# The density of states near the Fermi level of crystals that contain tantalum: a screening for a target value

Which of 14 crystals that contain tantalum has a density of states near the Fermi level of 0.56 states/eV per atom, within 0.04 states/eV per atom? Calculations with PBEsol in the unnamed plane-wave code are run for one candidate at a time.

The table below lists the mean nearest-neighbour distance for each candidate. These values come from earlier calculations.

| candidate | structure | mean nearest-neighbour distance (Å) |
|---|---|---|
| TaCr3CN3 | P3m1 | 2.0384 |
| Ta2NbRuN4 | Pmm2 | 2.1337 |
| HfTa2CN2 | P3m1 | 2.2023 |
| HfTaMoC3 | P3m1 | 2.2121 |
| TaNbP2 | Pmma | 2.5155 |
| Ta2Ag | CdI2 type | 2.6111 |
| TaNbRuN3 | Amm2 | 2.1480 |
| TaSn2 | I4/mcm | 2.8760 |
| TaFePb2O6 | P4/mmm | 2.1047 |
| TaSi2 | I4/mmm | 2.6659 |
| TaRhW2 | P4/mmm | 2.6791 |
| TaIrWMo | F-43m | 2.7274 |
| TaCuRu2 | Heusler | 2.6273 |
| Ti3Ta2WSi2 | Pm | 2.6072 |

Earlier work on crystals that contain tantalum links the mean nearest-neighbour distance to the density of states near the Fermi level. Where the mean nearest-neighbour distance is larger, the density of states near the Fermi level is mostly higher as well. This guides the selection.

First, TaFePb2O6 is examined. Its density of states near the Fermi level is 0.31 states/eV per atom.

Since the result is too low, a candidate with a larger mean nearest-neighbour distance is chosen. HfTaMoC3 has a mean nearest-neighbour distance of 2.2121 Å and gives 0.39 states/eV per atom.

Fitting a straight line through the last two results points to a mean nearest-neighbour distance of about 2.4403 Å. TaNbP2 is the closest candidate left, at 2.5155 Å, and gives 0.58 states/eV per atom.

At 0.58 states/eV per atom, the value for TaNbP2 is close enough to 0.56 states/eV per atom. The search is complete after three runs.